We look for a density of 4.296 g/cm³, within 0.200 g/cm³, among 13 crystals of space group R32. Each candidate is calculated separately. The method is PBE, the program VASP 6.6.1. The mean atomic mass is already known for every candidate. The table lists it.

```json
[
  {"candidate": "SrSc2HfO6", "mean atomic mass (u)": 45},
  {"candidate": "LaLu2SbO6", "mean atomic mass (u)": 71},
  {"candidate": "ScIn3O6", "mean atomic mass (u)": 49},
  {"candidate": "Sc2ZrPbO6", "mean atomic mass (u)": 48},
  {"candidate": "SrAl2SnO6", "mean atomic mass (u)": 36},
  {"candidate": "KLiNb2O6", "mean atomic mass (u)": 33},
  {"candidate": "SiPbO3", "mean atomic mass (u)": 57},
  {"candidate": "CeSc2PbO6", "mean atomic mass (u)": 53},
  {"candidate": "CaSc2NbO6", "mean atomic mass (u)": 32},
  {"candidate": "Pb5P", "mean atomic mass (u)": 178},
  {"candidate": "BaTiAl2O6", "mean atomic mass (u)": 34},
  {"candidate": "Ru11W", "mean atomic mass (u)": 108},
  {"candidate": "RbZn2BCl2O3", "mean atomic mass (u)": 38}
]
```

Among crystals of space group R32, a higher mean atomic mass mostly goes with a higher density. Earlier results show this. It guides our choice. First we calculate ScIn3O6. Its density is 6.219 g/cm³. The result is too high. A crystal with a lower mean atomic mass should help. We choose CaSc2NbO6, at 32 u, and get 4.162 g/cm³. It is within the tolerance, so the search ends with this crystal.